Which pressure gives NaMnF4 (Cmmm) a lattice parameter a of 6.42 Å, to within 0.03 Å? Calculations with PET-OMat-S in UPET 0.3.1 are used to find out. Consider only 0, 5, 10, 15 and 20 GPa, since runs at any other setting are not possible here.

Start with 0 GPa. The result is 6.89 Å. The current result is too high. It is known that pressure usually shortens the lattice parameters. The search therefore moves to 10 GPa, which gives 6.55 Å.

A straight line through the last two runs reaches the target at about 13.8 GPa. The nearest available setting is 15 GPa, which gives 6.43 Å. This meets the target of 6.42 Å within the tolerance. The search ends after three runs.